There are 12 crystals of two elements. We need one with a minimum direct gap of 0.7 eV within 0.1 eV. Each candidate is run separately with rev-vdW-DF2 in Quantum ESPRESSO 7.5. Geometry relaxation was done with a different method, PBE+D3(BJ), before these calculations. Candidates and their known mean atomic mass:

```
candidate  structure  mean atomic mass (u)
HfS2       CdI2 type                    81
MoS2        P6_3/mmc                    53
InSe             R3m                    97
ZrCl4           P2/c                    47
MoS2             R3m                    53
WS2         P6_3/mmc                    83
SnCl4           P2/c                    52
HfCl4           P2/c                    64
CdCl2           R-3m                    61
HfSe2      CdI2 type                   112
SnSe2      CdI2 type                    92
InSe        P6_3/mmc                    97
```

For crystals of two elements, earlier results show a trend: those with a higher mean atomic mass mostly have a smaller minimum direct gap. The search uses this. We start with InSe (R3m). Result: 0.2 eV. The value falls short. A crystal with a lower mean atomic mass should help. WS2, at 83 u, gives 1.8 eV. A straight line through the last two results puts the target at a mean atomic mass of about 93 u. Of those left, SnSe2 comes nearest (92 u). It gives 0.7 eV. The target was 0.7 eV. This crystal meets it, so the search stops.